The question is this. At which pressure does the minimum direct gap of MgSe (rock salt) reach 2.79 eV, within 0.03 eV? Calculations with PBEsol in Quantum ESPRESSO will answer it. The choice of setting is limited. A run can be made at 0, 1.5, 3, 4.5 and 6 GPa only.

The first run, at 0 GPa, gives 2.50 eV. The value from the first run is too low. That run used the outermost setting, so nothing lies further in that direction. We therefore turn to 1.5 GPa, and obtain 2.65 eV. A linear estimate from the last two results points to about 2.9 GPa. We take the closest setting, 3 GPa, and obtain 2.79 eV. This is within the tolerance. No further run is needed.